We search 11 crystals of space group P6/mmm that contain fluorine for a volume per atom of 27.663 Å³ within 0.700 Å³. The volume per atom of each candidate is calculated separately with PBE in the unnamed code.

The candidates and their known mean atomic masses are listed below.

| candidate | mean atomic mass (u) |
|---|---|
| Be4Br3F2 | 34.9 |
| BF | 14.9 |
| Sr2HfF3 | 68.5 |
| TaNb3F2 | 82.9 |
| Al3Si2F | 26.0 |
| Si2F3 | 22.6 |
| LaSc2F | 62.0 |
| GeF5 | 27.9 |
| Lu3F2 | 112.6 |
| Sc2AlF3 | 29.0 |
| Li3SeF | 23.8 |

For crystals of space group P6/mmm that contain fluorine, earlier results link the mean atomic mass to the volume per atom. Those with a higher mean atomic mass mostly have a larger volume per atom. The search makes use of this trend. The first candidate is BF, with a volume per atom of 7.013 Å³. This result is too low, so the next candidate should have a higher mean atomic mass. It is Lu3F2, with a mean atomic mass of 112.6 u, and gives 27.266 Å³. The crystal therefore meets the target. No further candidates were examined.